Calculations with PW91 in SIESTA 5.4.2 determine the net spin moment per atom of 17 crystals of four elements, one at a time, until one comes to 0.721 μB, within 0.060 μB. Before these calculations, all structures had been relaxed with PBE.

The table lists the density of states near the Fermi level of each candidate from earlier calculations.

\begin{tabular}{lrr}
\hline
candidate & structure & DOS within 0.2 eV of the Fermi level (states/eV per atom) \\
\hline
BaCoCuAs2 & I-4m2 & 0.81 \\
ZrMnInAu & P4mm & 0.73 \\
FeNiPdPt & Pmmm & 0.80 \\
MnAlNiSn & F-43m & 0.62 \\
ZnFeNiAg & Pmm2 & 0.81 \\
MnFeNiPd & Pmmm & 0.96 \\
La2TiFeO6 & P4/mmm & 0.30 \\
ZnCdFeNi & Pmm2 & 0.60 \\
MnNiGeSn & F-43m & 0.78 \\
La2MnCoSi2 & P-4m2 & 0.90 \\
TiTaPb2O6 & P4/mmm & 0.31 \\
Mn6CoIrN2 & Fm-3m & 1.19 \\
ScMn5Sn2C2 & I4/mmm & 0.77 \\
Sr2NbRuO6 & P4/mmm & 0.24 \\
La2AlCo2As & P4mm & 0.65 \\
Sr2HfRuO6 & I4/m & 0.28 \\
MnFeSb2O6 & R3 & 0.26 \\
\hline
\end{tabular}

Among crystals of four elements, a higher density of states near the Fermi level has mostly gone with a larger net spin moment per atom in earlier results. The search uses this to pick the next candidate. A first calculation for FeNiPdPt yields 1.194 μB. This is too high, so a crystal with a lower density of states near the Fermi level is next: ZnCdFeNi, at 0.60 states/eV per atom. It gives 0.763 μB. This is the crystal sought. The search took two runs.